The question here is which share of Co replaced by In sets the lattice parameter c of LiCoO2 (R-3m) to 14.5382 Å, within 0.0600 Å, and we answer it with PBEsol calculations in the unnamed code. Calculations are possible at 0, 33.3, 66.7 and 100 % and at no intermediate or further settings.

The first run, at 0 %, gives 13.8007 Å. A first result below the target at the outermost setting leaves only one direction open. The search therefore turns to 33.3 % and finds 14.3066 Å. The result approaches the target but does not reach it. A run further on, at 66.7 %, gives 14.5487 Å. This lies within the tolerance of the target, so the search ends.